### Pressure and the band gap of CdS (zinc blende)

The task is to locate the pressure for which the band gap of CdS (zinc blende) equals 1.00 eV, with a tolerance of 0.01 eV. All runs use PBEsol in Quantum ESPRESSO 7.5. Calculations are available only at 0, 1, 2 and 4 GPa, so the question can be answered only for these settings.

Starting at 4 GPa, the calculation returns 1.08 eV.

Because the opening run at the extreme end of the range already produced a value above the target, the search could move in one direction only. At 2 GPa the result was 1.03 eV.

According to a linear estimate from the last two runs, the target lies at about 0.8 GPa. A run at the nearest available setting, 1 GPa, gives 1.00 eV.

This lies within the tolerance, and the search ends.